At which biaxial strain in the (110) plane does the density of SrCaNi8Sn4 (I422) come to 7.698 g/cm³, within 0.006 g/cm³? This question is answered here with PBEsol calculations in SIESTA. Only the settings 0, +0.8, +1.6 and +2.4 % were available for the runs.

The search begins at 0 %, where the result is 7.740 g/cm³. Physics gives a clear hint here: stretching a crystal usually lowers its density. With the value too high, the next setting to try was +1.6 %, and it produced 7.658 g/cm³. A straight line through the last two runs reaches the target at about +0.82 %, so the next run was made at the nearest available setting, +0.8 %, which gives 7.702 g/cm³. Finally, +0.8 % gives 7.702 g/cm³, meeting the target of 7.698 g/cm³ after three runs.